# Biaxial strain in the (100) plane and the volume per atom of Cu3SbS4 (I-42m)

Calculations with PET-OMat-S in UPET were used to find at which biaxial strain in the (100) plane the volume per atom of Cu3SbS4 (I-42m) came to 19.38 Å³, within 0.04 Å³. Only -3, -1.5, 0, +1.5 and +3 % were available as settings for the runs.

The starting point was +1.5 %, where the value came out as 20.02 Å³.

At this point the result was too high. It is known that stretching a crystal usually gives it more volume, so the search moved to 0 %. This gave 19.84 Å³.

The straight line through the two latest points met the target at about -3.8 %. At -3 %, the nearest available setting, the result was 19.40 Å³.

This met the target within the tolerance. In all, three runs were made.